### Finding the strain along [100] under uniaxial stress at which NiPd3Si2Ge2 (Pm) has a desired transverse strain

This study addressed the strain along [100] under uniaxial stress required for a transverse strain of 0.6 % in NiPd3Si2Ge2 (Pm), within 0.1 %. The transverse strain was calculated with MACE-MPA-0 using MACE 0.3.16. Only the settings -1.5, -0.75, +0.75 and +1.5 % were available for the calculations.

We started at +1.5 % and obtained -0.6 %. The value obtained so far was too low. Since a crystal that is stretched in one direction usually shrinks across it, the search moved to +0.75 %, which gave -0.3 %. A linear estimate based on the last two runs gave about -1.50 %, and the next calculation was made at the nearest setting, -1.5 %. It gave 0.6 %. This value fell within the tolerance, so the search was concluded after three runs.

All runs described above are listed below in the order in which they were carried out.

| strain (%) | transverse strain (%) |
|---|---|
| 1.5 | -0.6 |
| 0.75 | -0.3 |
| -1.5 | 0.6 |